Calculations with PBE in GPAW 26.7.0 are run on one candidate at a time to find which of 11 crystals that contain tantalum has a density of states near the Fermi level of 1.06 states/eV per atom, within 0.04 states/eV per atom. The table below shows the volume per atom of every candidate, as known from earlier calculations.

```
candidate	structure	volume per atom (Å³)
TaNb3N4	Pmm2	10.892
HfTa2NbC4	Cmmm	11.516
Ti3Ta	Fm-3m	17.422
TaWSi2Ge2	C2/m	15.076
TaCo2Ru	P4/mmm	13.016
HfTaGa4	Pmmm	17.467
Ta2NbV2C5	Cm	10.485
TaC	rock salt	11.217
Ta3NbN4	Pmm2	10.918
TaVSe5	I4mm	37.863
Ta3W	Cmmm	17.672
```

The choice of candidates followed a trend seen in earlier results for crystals that contain tantalum, where a larger volume per atom mostly comes with a higher density of states near the Fermi level.

The first candidate is Ti3Ta, which gives 1.98 states/eV per atom. To bring the value down, the search turns to Ta2NbV2C5, which has a smaller volume per atom of 10.485 Å³. Its result is 0.37 states/eV per atom. The last two results, joined by a straight line, point to a volume per atom of about 13.458 Å³. Since TaCo2Ru comes nearest among those left, with 13.016 Å³, it is calculated next and gives 1.06 states/eV per atom. This crystal is therefore the one the search was looking for, found after three runs.